**Searching crystals of space group I4/mcm for a target basal-plane phonon-limited resistivity at 300 K**

We look among 9 crystals of space group I4/mcm for a basal-plane phonon-limited resistivity at 300 K of 16 μΩ cm, within 2 μΩ cm. The basal-plane phonon-limited resistivity at 300 K is computed for a single candidate at a time, using PBEsol in the unnamed plane-wave code.

For each candidate, the Drude plasma energy comes from earlier calculations. They are listed here.

```
candidate  Drude plasma energy (eV)
Zr2Ga                           4.0
Ta2Be                           4.4
TaSb2                           4.3
In2Ag                           8.1
Hf2Al                           3.7
In2Rh                           6.6
In2Co                           5.4
Ni2B                            4.9
In2Pt                           6.6
```

The choice follows a trend seen in earlier results for crystals of space group I4/mcm. In these crystals, the basal-plane phonon-limited resistivity at 300 K mostly falls as the Drude plasma energy rises. A higher Drude plasma energy usually means a lower basal-plane phonon-limited resistivity at 300 K. We start with In2Co. The result is 9 μΩ cm. That falls short. Next is Ni2B, whose Drude plasma energy is lower at 4.9 eV. The calculation yields 10 μΩ cm. Too low. Ta2Be has a lower Drude plasma energy, namely 4.4 eV, so it comes next. It gives 44 μΩ cm. The search has not found the crystal it was after. Its Drude plasma energy should be between 4.4 eV and 4.9 eV, judging by the results so far and by the rule that steered the search. None of the candidates not yet tried lies there. The nearest result was for Ni2B, at 10 μΩ cm.